### A crystal with a specified minimum optical phonon frequency from among crystals with the antifluorite structure

The aim was to identify, among 10 crystals with the antifluorite structure, a crystal whose minimum optical phonon frequency is 177.75 cm⁻¹ to within 6.00 cm⁻¹, with each candidate calculated in turn by PBEsol in VASP. For each candidate, the table below gives the volume per atom obtained in earlier calculations.

| candidate | volume per atom (Å³) |
|---|---|
| Na2Se | 25.911 |
| Cu2Ru | 15.039 |
| Li2O | 8.035 |
| Mg2Pt | 20.011 |
| Na2Te | 31.589 |
| Sr2Si | 35.831 |
| K2Se | 36.850 |
| Ga2Hg | 21.770 |
| Al2Ni | 14.885 |
| Al2Pd | 17.018 |

Since earlier results for crystals with the antifluorite structure show that a larger volume per atom mostly goes with a lower minimum optical phonon frequency, the candidates are chosen with this in mind. For the first candidate, Ga2Hg, the calculation gives 111.37 cm⁻¹. As the result is too low, Cu2Ru was taken next because of its smaller volume per atom, 15.039 Å³, and it gives 174.64 cm⁻¹. This matches the target of 177.75 cm⁻¹ within the tolerance, so this crystal is the one in question.